Which of 9 crystals that contain nickel reaches a degree of spin polarisation near the Fermi level of 70.2 %, within 2.0 %? We answer this with RPBE in SIESTA 5.4.2, calculating one candidate at a time. The crystal structures come from an earlier relaxation with PBE.

The mean atomic mass is available in advance for every candidate and appears in the table below.

| candidate | mean atomic mass (u) |
|---|---|
| Fe3Co2Ni (Cmmm) | 57 |
| FeNi (P4mm) | 57 |
| MnFeNi3Pt3 (P-4m2) | 109 |
| FeCo2Ni2 (I4/mmm) | 58 |
| Co3NiCu2 (Cm) | 60 |
| FeNi (Cccm) | 57 |
| MnCo2Ni (Pmm2) | 58 |
| NbCo2Ni (Pmm2) | 67 |
| FeNiC2O6 (R-3) | 23 |

The search draws on a trend from earlier results: crystals that contain nickel with a higher mean atomic mass mostly have a lower degree of spin polarisation near the Fermi level. The search begins with Co3NiCu2, which gives 67.2 %. The result falls short of the target. We pick FeCo2Ni2, with a lower mean atomic mass of 58 u, and obtain 71.2 %. This is the crystal the search looks for, so the search stops.